Sr2TiNbO6 (P4/mmm): setting the volume per atom by strain along [100] under uniaxial stress

Calculations with PBEsol, run in VASP 6.6.1, are used to find the strain along [100] under uniaxial stress at which Sr2TiNbO6 (P4/mmm) has a volume per atom of 12.23 Å³ to within 0.02 Å³. Runs can be performed only at -3, -1.5, 0, +1.5 and +3 %.

Starting at 0 % gives 12.43 Å³.

With the result too high and given that stretching a crystal usually gives it more volume, the search moves to -3 %: 12.22 Å³.

The result is close enough to the target, and no further runs are needed.

An exact value of 12.23 Å³ would lie at roughly -2.86 %, interpolated between runs.